The aim is to determine at which thickness of a film with (001) faces the minimum direct gap of Na4SnS4 (P-42_1c) reaches 2.07 eV, within 0.01 eV. This is addressed with calculations at the PBEsol level in VASP 6.6.1. Calculations are available only at 3.5, 6.9, 10.4 and 13.9 Å.

At 6.9 Å, the starting point, the calculation gives 2.14 eV. The value is higher than the target. To establish which way to proceed, a second calculation is performed at 13.9 Å, which yields 2.07 eV. This lies within the tolerance, and no further runs are required.